Among 15 crystals of space group P1, one with a formation energy of -1.1959 eV/atom, within 0.0500 eV/atom, was to be found. Candidates were calculated one at a time with PBEsol in the unnamed code. The table below gives the volume per atom for each candidate, as obtained in earlier calculations.

```
candidate      volume per atom (Å³)
In4Cu4Te3SeS4                  24.2
Zn3Be2CdTe6                    26.7
HfTa2Nb2C5                     11.2
ZnCu2GeTe3Se                   25.2
ScGaSiGeO7                     11.3
Mg3ZnSi4N8                     10.6
Ga2InSb3As2P4                  23.7
Zr2HfSi3N8                     11.6
Al8Ag3Au4Pt                    16.6
Zn3Hg3Se2S4                    23.1
YSc2In2N5                      12.4
Al2GaInSbP3                    23.5
Ge3Se5O                        24.4
AlBSbAs                        20.5
MgHf2CdFe4Re4                  14.9
```

Among crystals of space group P1, earlier results indicate that the formation energy is mostly higher where the volume per atom is larger. This served as a guide in the search.

A value of -0.3632 eV/atom was obtained for Zn3Be2CdTe6, the first candidate. The result exceeded the target, and AlBSbAs, whose volume per atom was 20.5 Å³, was chosen for its smaller volume per atom. It gave 0.1450 eV/atom. Against the rule of thumb, AlBSbAs took the result further from the target. Evidently the volume per atom is not the only thing that matters, and the search went on. To bring the result down, Mg3ZnSi4N8 was taken next, as its volume per atom of 10.6 Å³ is smaller. It gave -1.1838 eV/atom. With this value the target of -1.1959 eV/atom is reached within the tolerance, and this crystal was taken as the answer after three runs.